Using r2SCAN in the unnamed code, we calculate the density of 10 crystals of the CsCl type that contain tungsten, one at a time, until we find one at 13.695 g/cm³ within 0.200 g/cm³. The mean atomic mass of the candidates is already available and is listed here.

```
candidate,mean atomic mass (u)
TaW,182.4
ReW,185.0
CoW,121.4
InW,149.3
NbW,138.4
WMo,139.9
WSi,106.0
AgW,145.9
VW,117.4
NiW,121.3
```

When choosing among crystals of the CsCl type that contain tungsten, it helps that a higher mean atomic mass has mostly gone with a higher density in earlier results for such crystals. We let this guide the search. The first candidate is WSi, and its density comes out at 12.572 g/cm³. The value lies below the target, so we turn to VW, whose mean atomic mass of 117.4 u is higher. It comes out at 13.521 g/cm³. With that, this crystal meets the target of 13.695 g/cm³, and no further candidates need checking.